This entry tracks a search over thickness of a film with (11-20) faces for MgZn2CdS4 (P3m1). The target is an electron affinity of 3.765 eV within 0.007 eV, and each run uses PBE in Quantum ESPRESSO. Only 4, 6, 7.9 and 9.9 Å are available as settings for the runs.

A first run is made at 6 Å and gives 3.641 eV. That is too low, and one run does not show which way to move, so a second run goes at 4 Å. It gives 3.448 eV.

That step went the wrong way, so the next run is on the other side, at 7.9 Å. It gives 3.762 eV. Close enough to 3.765 eV. Done after three runs.